Screening crystals that contain sulfur for a given minimum direct gap

A minimum direct gap of 1.92 eV, within 0.07 eV, is sought among 11 crystals that contain sulfur. Candidates are calculated one after another with PBEsol+U in VASP 6.6.1. Each candidate's mean atomic mass is known beforehand, as listed below.

```
candidate,mean atomic mass (u)
HgSO4 (F-43m),49.4
Li2ZnSiSe2S2 (C2),41.2
ZnCdSeS (R3m),72.2
Zn2TeS (R3m),72.6
TiCdSb2S6 (R3),59.6
CdS (wurtzite),72.2
Be4CdSe4S (Imm2),49.6
Mg4CdSe4S (Imm2),55.8
CaTiSb2S6 (R3),52.4
MgTiSb2S6 (R3),50.8
CaSO4 (F-43m),22.7
```

For crystals that contain sulfur, earlier results link a higher mean atomic mass with a smaller minimum direct gap in most cases. The choice of the next candidate followed this rule.

CdS is calculated first. Its minimum direct gap comes out as 1.08 eV.

This is too low. A crystal with a lower mean atomic mass is next. This is TiCdSb2S6, with a mean atomic mass of 59.6 u. It gives 0.88 eV.

For TiCdSb2S6, the value went the wrong way. So the mean atomic mass alone does not decide the result. The search goes on. Since that is too low, HgSO4 is run next for its lower mean atomic mass (49.4 u). It gives 1.95 eV.

This crystal is therefore the one sought.